### TaNbO5 (Pmc2_1): finding the biaxial strain in the (001) plane that gives the wanted volume per atom

The task: find the biaxial strain in the (001) plane at which TaNbO5 (Pmc2_1) has a volume per atom of 16.65 Å³, within 0.04 Å³. We use PET-OMAD-S in UPET for each run. Only a fixed set of settings can be run: -2.25, -1.5, -0.75 and 0 %.

First run: at 0 %, we get 17.53 Å³. With the value too high, we look to what we know: stretching a crystal usually gives it more volume. This points to −1.5 %, which gives 16.93 Å³. A straight line through the last two points meets the target at roughly −2.20 %. So we try −2.25 % next. The result is 16.65 Å³. Good, that is within the tolerance. No more runs are needed.